# Which biaxial strain in the (0001) plane brings Al2AsP (R3m) to the desired volume per atom

The task was to determine the biaxial strain in the (0001) plane that brings the volume per atom of Al2AsP (R3m) to 21.97 Å³ within 0.09 Å³. I used GFN1-xTB in tblite for this. As it stands, we can compute results at -3, -1.5, 0, +1.5 and +3 % and at no other settings.

The starting point was 0 %, where the result was 21.45 Å³. It is known that stretching a crystal usually gives it more volume. As the value was too low, the next run used +1.5 %, and the result was 21.91 Å³. With this result the target is met within the tolerance, after two runs.